At which pressure does the change in volume per atom of Li2La2Ti3O10 (I4/mmm) reach −6.6 %, to within 0.4 %? We answer this with PET-OMAD-S calculations in UPET. Only the settings 4, 8, 12 and 16 GPa are available for runs.

The search begins with a run at 16 GPa, which gives −11.4 %. An extreme setting was used first, and the result was too low. The remaining candidates all lie on one side of it. Next is 8 GPa, with a result of −6.4 %. The result lies within the tolerance, and the search is done after two runs.